Which of 12 crystals of space group Pm has a maximum zone-centre phonon frequency without LO shift of 414.7 cm⁻¹, within 30.0 cm⁻¹? I calculated the maximum zone-centre phonon frequency without LO shift with SevenNet-l3i5 in SevenNet, one candidate at a time. Before choosing, it helps to look at the mean nearest-neighbour distance of the candidates, which earlier calculations have already supplied. The table below gathers them.

```
candidate   mean nearest-neighbour distance (Å)
Co3Ni5Si8                                  2.29
Co5Pd3                                     2.50
V3Al3N8                                    1.82
SiGeSnN4                                   1.85
InCu2Ag                                    2.69
Si2GeSnO8                                  1.85
Ta3Al3N8                                   1.91
ZnCd5Se5S                                  2.60
Nb3Al3N8                                   1.91
V2Pd3PtGe2                                 2.65
Pd3IrSi4                                   2.43
CoPtSiGe                                   2.34
```

To pick the next candidate, I leaned on a pattern seen in earlier results for crystals of space group Pm: where the mean nearest-neighbour distance is larger, the maximum zone-centre phonon frequency without LO shift is mostly lower.

1. The first candidate is Pd3IrSi4, and its maximum zone-centre phonon frequency without LO shift comes out as 369.2 cm⁻¹.
2. The result is below the target, so I picked CoPtSiGe, whose mean nearest-neighbour distance is smaller at 2.34 Å. It gives 350.5 cm⁻¹.
3. With CoPtSiGe, the value went the wrong way despite the rule of thumb. Clearly the mean nearest-neighbour distance is not the whole story, and the search continues. Falling short of the target, I turned to a crystal with a smaller mean nearest-neighbour distance, Co3Ni5Si8 at 2.29 Å. It gives 410.0 cm⁻¹.

This is the crystal I was looking for, and the search ends after three runs.